The question is at which strain along [0001] under uniaxial stress the volume per atom of Al3SbAs2 (P3m1) reaches 25.256 Å³, within 0.020 Å³. We answer it with PET-MAD-S 1.6 calculations in UPET 0.3.1. In this protocol, the allowed settings are fixed to -1.5, -0.75, 0, +0.75 and +1.5 %. Intermediate settings cannot be run.

Run 1 is made at 0 %. Result: 25.035 Å³. Known from physics: stretching a crystal usually gives it more volume. With the current value too low, the search moves to +0.75 % and obtains 25.142 Å³.

Drawing a straight line through the last two results, we expect the target near +1.55 %. The closest setting we can use is +1.5 %. It gives 25.253 Å³. With this, the target of 25.256 Å³ is met within the tolerance, and the search stops.